Screening crystals of space group Pa-3 for a target volume per atom

Here we search 16 crystals of space group Pa-3 for a volume per atom of 16.379 Å³, allowing 0.500 Å³ either way. Every calculation is a PET-OMat-S run in UPET, made for one candidate before moving on. The table lists the candidates together with their mean atomic masses, which are already known.

| candidate | mean atomic mass (u) |
|---|---|
| CoSb2 | 101 |
| OsSe2 | 116 |
| PdSb2 | 117 |
| MnTe2 | 103 |
| FeTe2 | 104 |
| FeS2 | 40 |
| SnS2 | 61 |
| MnS2 | 40 |
| NbAs2 | 81 |
| ZnO2 | 32 |
| PdSe2 | 88 |
| ZnSe2 | 74 |
| GeO2 | 35 |
| PdTe2 | 121 |
| PtSb2 | 146 |
| NiAs2 | 70 |

We are guided by earlier results for crystals of space group Pa-3: within this group, a higher mean atomic mass mostly goes with a larger volume per atom.

For the first candidate, OsSe2, we obtain a volume per atom of 18.158 Å³. The result is above the target. The next candidate should have a lower mean atomic mass, and MnTe2, at 103 u, gives 21.419 Å³. This result for MnTe2 runs against the rule of thumb, showing that other things besides the mean atomic mass matter. The search continues. Since the value is too high, we choose NiAs2, with a lower mean atomic mass of 70 u, and obtain 16.166 Å³. With this result we have found the crystal sought, and the search ends.